Out of 9 crystals of space group I-4m2, the aim was to find one with a volume per atom of 12.442 Å³, allowing 0.400 Å³. Candidates were calculated one after another with r2SCAN in VASP.

The known mean atomic mass of each candidate is given below.

```
candidate   mean atomic mass (u)
Ge4SnC5                     46.9
Ge5Sn                       80.3
B7P2N5                      14.8
Ge4TeSeS2                   70.2
HfGeO4                      52.5
Ga2CuAsS2                   57.0
NbCrO4                      34.8
NbBiO4                      61.0
Zn3Be2Se4S                  56.2
```

Among crystals of space group I-4m2, earlier results showed that the volume per atom was mostly larger where the mean atomic mass was higher. The search followed this trend.

Starting with Ge4TeSeS2, we found a volume per atom of 22.150 Å³. Since the last result was too high, a candidate with a lower mean atomic mass was taken. For NbCrO4 (34.8 u), 11.994 Å³ was obtained. The last value fell short of the target, so Ge4SnC5, with its higher mean atomic mass of 46.9 u, was calculated next, giving 12.716 Å³. The result was within the tolerance of the target, which identified this crystal as the one sought.